The target is an ionisation energy of 4.860 eV, with a tolerance of 0.080 eV. There are 13 films that contain oxygen to choose from. Each ionisation energy comes from a PBEsol calculation in Quantum ESPRESSO 7.5.

For reference, the table gives the band gap of all candidates. The numbers are from earlier calculations.

```json
[
  {"candidate": "La3YO6(11-20)", "crystal structure": "P3m1", "film": "3.8 Å", "band gap (eV)": 2.786},
  {"candidate": "Cu2O(111)", "crystal structure": "Pn-3m", "film": "9.7 Å", "band gap (eV)": 0.580},
  {"candidate": "NaNbO3(10-11)", "crystal structure": "R-3", "film": "13.3 Å", "band gap (eV)": 3.855},
  {"candidate": "Zr2N2O(001)", "crystal structure": "Pnma", "film": "16.8 Å", "band gap (eV)": 0.801},
  {"candidate": "Zr3Hf2O10(001)", "crystal structure": "–", "film": "8 Å, Hf at the surface", "band gap (eV)": 3.209},
  {"candidate": "NaScSi2O6(001)", "crystal structure": "C2/c", "film": "5.1 Å", "band gap (eV)": 2.781},
  {"candidate": "Ti4SeO7(100)", "crystal structure": "–", "film": "12 Å, Se at the surface", "band gap (eV)": 1.158},
  {"candidate": "Y2ScAlO6(11-20)", "crystal structure": "P-6m2", "film": "3.5 Å", "band gap (eV)": 3.613},
  {"candidate": "Si2N2O(110)", "crystal structure": "Cmc2_1", "film": "4.7 Å", "band gap (eV)": 3.385},
  {"candidate": "MgAlInO4(11-20)", "crystal structure": "R3m", "film": "6.6 Å", "band gap (eV)": 1.935},
  {"candidate": "SiO2(0001)", "crystal structure": "P3_121", "film": "5.4 Å", "band gap (eV)": 3.537},
  {"candidate": "GaAgO2(11-20)", "crystal structure": "P3m1", "film": "6.3 Å", "band gap (eV)": 0.839},
  {"candidate": "Zn2SO(110)", "crystal structure": "P4/mmm", "film": "4.7 Å", "band gap (eV)": 1.355}
]
```

For films that contain oxygen, earlier data link band gap and ionisation energy. A larger band gap mostly comes with a higher ionisation energy. The search follows this link. Candidate one is Zr3Hf2O10(001). Its calculated ionisation energy is 5.322 eV. The value is too high. The next crystal, NaScSi2O6(001), has a smaller band gap of 2.781 eV. The result is 5.924 eV. NaScSi2O6(001) did not follow the tendency. Its result is further from the target. The band gap is not the whole story, and the search goes on. Since the result is above the target, I picked a crystal with a smaller band gap: Zn2SO(110), at 1.355 eV. It gives 5.810 eV. The last result is too high. A smaller band gap should help, so Cu2O(111) (0.580 eV) is calculated. It gives 4.860 eV. This crystal meets the target. No further candidates were checked.